SnO2 (rutile): control of the mean nearest-neighbour distance by variation of the biaxial strain in the (001) plane

The question addressed here is which biaxial strain in the (001) plane yields a mean nearest-neighbour distance of 2.0505 Å for SnO2 (rutile), within 0.0010 Å. It is answered by PET-OMat-S+D3(BJ) calculations in UPET. The set of settings for which runs are possible is limited to -1.5, -1, -0.5 and 0 %.

At 0 %, a value of 2.0803 Å is obtained. Because stretching a crystal usually moves its atoms apart, and the current value is too high, the search was moved to −0.5 %. There, 2.0701 Å was obtained. A linear estimate from the last two runs places the target at about −1.46 %. The calculation is therefore performed at −1.5 %, the closest available setting, and yields 2.0505 Å. This is within the tolerance of the target, 2.0505 Å, and the search was ended after three runs.